The aim is to find which of 14 crystals of three elements has an elastic constant C33 of 389.8 GPa, within 10.0 GPa. The elastic constant C33 is calculated for one candidate at a time with PET-OMat-S in UPET.

The table lists the mean nearest-neighbour distance of each candidate, taken from earlier calculations.

```
candidate	mean nearest-neighbour distance (Å)
LaNi3Pb2 (P6/mmm)	2.7631
CoNi2Pd (P4/mmm)	2.4940
Ta2NbC3 (P-62c)	2.1469
MgHgSe2 (P-4m2)	2.6412
YAlPt (P-62m)	2.7799
V3Pt2Re3 (P-6m2)	2.6673
ZrFe6Si6 (P6/mmm)	2.4121
FeNiPt (I4mm)	2.5035
CoPt3Si8 (R-3m)	2.4176
ZrAgGe (I4/mmm)	2.7505
Co2NiGe6 (P-3m1)	2.4351
TaNb3Co12 (P4/mmm)	2.5740
Al2Co5Cu (P3m1)	2.4627
Sc3Ta3Cd2 (P-4m2)	2.9943
```

The candidates are crystals of three elements. For such crystals of three elements, earlier results link a larger mean nearest-neighbour distance with a lower elastic constant C33 in most cases. The choice relies on this link.

The first candidate is Ta2NbC3, with an elastic constant C33 of 586.5 GPa. The value exceeds the target, so the search moves to a larger mean nearest-neighbour distance. Co2NiGe6, at 2.4351 Å, gives 170.5 GPa. Below target. Next is ZrFe6Si6, chosen for its smaller mean nearest-neighbour distance (2.4121 Å), with the result 386.3 GPa. The value falls inside the tolerance. This is the crystal the search was for.